# Pressure as a control on the density of WMo2N3 (Cmc2_1)

The study seeks the pressure at which WMo2N3 (Cmc2_1) has a density of 11.82 g/cm³, within 0.02 g/cm³. We run PET-MAD-S 1.6 in UPET to find it. Runs are available at 0, 2.5, 5, 7.5 and 10 GPa and at no other setting.

At 0 GPa, the first calculation yields 11.58 g/cm³. With the value too low, the study turns to the side that the physics favours, because pressure raises the density. It runs 5 GPa and obtains 11.77 g/cm³. The change points the right way but falls short. We go on to 7.5 GPa and obtain 11.86 g/cm³. The search ends without a suitable setting. The target of 11.82 g/cm³ lies between the results for 5 GPa and 7.5 GPa, which are neighbours, but neither falls within the tolerance. The closest is 7.5 GPa, with 11.86 g/cm³, and a straight line between the two results reaches the target at about 6.4 GPa.